### Finding the biaxial strain in the (0001) plane that gives AlBN2 (P3m1) a set volume per atom

The volume per atom of AlBN2 (P3m1) depends on the biaxial strain in the (0001) plane. We look for the setting that gives 8.824 Å³, within 0.030 Å³. Each run uses PET-MAD-S 1.6 in UPET. The runs exist for 0, +1.5, +3 and +4.5 %, and for no other settings.

We start at 0 %. The result is 8.205 Å³.

Here stretching a crystal usually gives it more volume. Our result is too low, so +1.5 % is the sensible next step. It yields 8.415 Å³.

The linear estimate from the last two runs is about +4.4 %. The nearest setting we can use is +4.5 %. The result is 8.819 Å³.

This lies within the tolerance of the target, so the search ends.